Looking through crystals of three elements for a given formation energy

Among 10 crystals of three elements, we want the one that reaches a formation energy of -0.77 eV/atom, within 0.08 eV/atom. We compute the formation energy with PBE in VASP, one crystal after another.

Earlier calculations tell us the mean nearest-neighbour distance of all the candidates. Let us write them down.

```
candidate  structure  mean nearest-neighbour distance (Å)
Hf2NiRu         Immm                               2.7619
TiSiO4         P-3m1                               1.6979
AlIn7N8           Pm                               2.1069
Al3In5O12         P1                               1.9778
Nb2SeS         P-6m2                               2.5518
Cu3AgPt          R3m                               2.6328
CaCoO2        P4/mmm                               2.0531
B4P3N          Pm-3m                               2.0890
Mg14ZnIn        Amm2                               3.1041
CrPtO2          C2/m                               1.9932
```

Earlier results for crystals of three elements show that those with a larger mean nearest-neighbour distance mostly have a higher formation energy. We use that to pick which candidate to try. Our first calculation, for CaCoO2, gives a formation energy of -1.87 eV/atom. That is too low, so we pick a crystal with a larger mean nearest-neighbour distance: Nb2SeS, at 2.5518 Å, which gives -0.76 eV/atom. This crystal meets -0.77 eV/atom, and we need to look no further.